The question is at which pressure the lattice parameter c of AlB5N6 (Amm2) reaches 13.740 Å, within 0.004 Å. Calculations with rev-vdW-DF2 in VASP answer it. We can run calculations at the following settings only: 0, 2, 4 and 8 GPa.

The first run is at 0 GPa. It gives 13.764 Å. At this point the value is too high. The relevant fact is that pressure usually shortens the lattice parameters. This points to 2 GPa as the next setting. The run gives 13.740 Å. The result falls inside the tolerance. The search is complete.